Determination of the share of Ga replaced by Al at which ScGa3In2N6 (Cm) attains a specified formation energy

Calculations with PBE, carried out in VASP, were used to determine the share of Ga replaced by Al at which the formation energy of ScGa3In2N6 (Cm) equals −0.562 eV/atom within 0.020 eV/atom. Calculations are available only at the following settings: 0, 33.3, 66.7 and 100 %.

A first calculation at 0 % gives −0.422 eV/atom. A value that is too high at the outermost setting leaves only one direction open. This was the outcome of the first run, and the search continued with 33.3 %, which gave −0.571 eV/atom. The result is close enough to −0.562 eV/atom, so no further runs are needed. The search took two runs.